Using MACE 0.3.16 at the MACE-MPA-0 level, we search for the share of Ti replaced by Zr at which the lattice parameter c of Ti3VC2N2 (R-3m) equals 10.244 Å within 0.030 Å. The available runs are restricted to settings of 0, 33.3, 50, 83.3 and 100 %.

At 33.3 %, the first result is 10.146 Å.

The first value is below the target, and a single point cannot show the trend. A run at 50 % therefore follows, giving 10.258 Å.

This value lies within the tolerance, and the search therefore ends after two runs.